In this example, the question is which of 13 films that contain indium has a surface energy of 1.1 J/m², within 0.1 J/m². We calculate the surface energy for one candidate at a time, using PBE in Quantum ESPRESSO.

Here is the mean nearest-neighbour distance of every candidate, taken from earlier calculations:

```
candidate        crystal structure    film  mean nearest-neighbour distance (Å)
Al2GaInP4(010)                  Cm   7.9 Å                                 2.38
Sc2InN3(10-10)               P-3m1  11.2 Å                                 2.14
In4AsP2N(11-20)                R3m   4.1 Å                                 2.37
In2Si2O7(110)                 C2/m  15.7 Å                                 1.73
YSc2In2N5(110)                I4mm   7.0 Å                                 2.25
YIn2N3(10-10)                P-3m1  11.8 Å                                 2.26
Al2InP3(11-20)                P3m1   4.0 Å                                 2.34
InN(10-10)                wurtzite   9.3 Å                                 2.11
Sc4InN5(001)                  I4/m   6.8 Å                                 2.21
GaInSe2(110)                P4/mmm   8.6 Å                                 2.84
KIn4(100)                   I4/mmm   7.4 Å                                 3.17
LiInCdNi(110)                F-43m   9.0 Å                                 2.70
AlIn2N3(100)                Cmc2_1  10.3 Å                                 1.98
```

What do earlier results for films that contain indium tell us? Mostly, a larger mean nearest-neighbour distance goes together with a lower surface energy, and we will let this guide the choice.

To start, we calculate Al2InP3(11-20) and obtain 0.6 J/m².

Because the result is too low, we choose InN(10-10), whose mean nearest-neighbour distance of 2.11 Å is smaller. Its result is 1.2 J/m².

Here we have found the crystal we wanted, after two runs.